Going through crystals of space group P-4m2 that contain arsenic to match a density of states near the Fermi level

Here we have 13 crystals of space group P-4m2 that contain arsenic, and we want the one whose density of states near the Fermi level is 0.450 states/eV per atom, give or take 0.020 states/eV per atom. The density of states near the Fermi level of each candidate gets calculated with PBEsol in Quantum ESPRESSO, one after the other.

Each candidate comes with a known mean atomic mass:

| candidate | mean atomic mass (u) |
|---|---|
| Mn2AgPdAs2 | 79.00 |
| Na2CdFeAs2 | 60.68 |
| TiAlTlAs2 | 85.81 |
| HfAlTlAs2 | 111.94 |
| ZrAlTlAs2 | 94.49 |
| NbAlTlAs2 | 94.82 |
| In2AsN | 79.64 |
| Mn2AgAuAs2 | 94.09 |
| Ni3Pt3As2 | 113.90 |
| InBAs2 | 68.87 |
| InAsN2 | 54.44 |
| Cu2AsF | 55.25 |
| Mn2CuAgAs2 | 71.86 |

Earlier results for crystals of space group P-4m2 that contain arsenic show that those with a higher mean atomic mass mostly have a higher density of states near the Fermi level, so we use that to choose. The search opens with InAsN2, with a density of states near the Fermi level of 0.249 states/eV per atom. The result lies below the target. The next candidate therefore has a higher mean atomic mass, namely InBAs2 at 68.87 u, and gives 0.046 states/eV per atom. Here the rule of thumb fails, since InBAs2 ends up further from the target, so something besides the mean atomic mass plays a part. Since the result was too low, we chose NbAlTlAs2, with a higher mean atomic mass of 94.82 u. It gave 0.439 states/eV per atom. Finally, NbAlTlAs2 comes out at 0.439 states/eV per atom, close enough to 0.450 states/eV per atom, and we stop after three runs.